Which of 10 crystals that contain gallium has a volume per atom of 24.47 Å³, within 0.50 Å³? To find out, we calculate the volume per atom with LDA in VASP for one candidate after another.

The following table lists the known mean atomic mass of each candidate.

<table>
<tr><th>candidate</th><th>mean atomic mass (u)</th></tr>
<tr><td>GaF (zinc blende)</td><td>44.36</td></tr>
<tr><td>GaInAs2 (Ima2)</td><td>83.60</td></tr>
<tr><td>GaN (P6_3mc)</td><td>41.87</td></tr>
<tr><td>GaSn3 (P6_3/mmc)</td><td>106.46</td></tr>
<tr><td>GaAs (wurtzite)</td><td>72.32</td></tr>
<tr><td>GaP3 (Fm-3m)</td><td>40.66</td></tr>
<tr><td>CaGa2 (P6_3/mmc)</td><td>59.84</td></tr>
<tr><td>Ga2O3 (R-3c)</td><td>37.49</td></tr>
<tr><td>Ga3Sb (I4/mmm)</td><td>82.73</td></tr>
<tr><td>BaGa2H2 (P-3m1)</td><td>55.76</td></tr>
</table>

Among crystals that contain gallium, a higher mean atomic mass has mostly gone with a larger volume per atom in earlier results. We use this to pick the next candidate. Starting with GaAs, we obtain 22.06 Å³. Too low. Moving to a higher mean atomic mass, the search takes GaInAs2, at 83.60 u, which returns 24.72 Å³. This is the crystal we were looking for, and the search ends here.